Screening crystals that contain silver for a chosen value of density

Which of these 8 crystals that contain silver has a density of 6.558 g/cm³, within 0.200 g/cm³? I answered this with PBE calculations in VASP 6.6.1, one candidate after another. For each candidate the table gives the known mean atomic mass.

```
candidate           mean atomic mass (u)
Hf2InAgO6 (P4/mmm)                  67.6
Ag4Te6CO (P-62m)                   102.1
AgRuSO (R3m)                        64.2
Ta2Ag3W3 (R-3m)                    154.6
K2FeAgH6 (P4/mmm)                   24.8
TaAgO3 (P4/mbm)                     67.4
Co5Ag6Ir (P3m1)                     94.5
MnAg2Sn (Heusler)                   97.3
```

The choice is guided by earlier results for crystals that contain silver, where a higher mean atomic mass has mostly come with a higher density.

Starting with TaAgO3, I obtain a density of 8.945 g/cm³.

The result is too high. Next is K2FeAgH6, whose mean atomic mass is lower at 24.8 u, and it gives 3.324 g/cm³.

The last two results define a straight line that reaches the target at a mean atomic mass of about 49.3 u. Of the candidates not yet calculated, AgRuSO (64.2 u) is closest, and its result is 7.324 g/cm³.

This entry ends the search. Judging by the computed values and the rule I followed, the target crystal would need a mean atomic mass from 24.8 u to 64.2 u. I could not find an untried candidate within those bounds. Of all results, AgRuSO's 7.324 g/cm³ was the closest.